To find the pressure at which the volume per atom of Al4GeC2 (R3m) comes to 13.45 Å³ (within 0.06 Å³), I did a series of r2SCAN calculations with the unnamed code. The setup allows runs at 0, 3, 6 and 9 GPa, but not at any other setting.

The first run, at 0 GPa, gave 14.34 Å³.

With the current value too high, and given that pressure lowers the volume per atom, the sensible next step was 6 GPa. It produced 13.45 Å³. Since that falls inside the tolerance, no further runs were needed. In total it took two runs.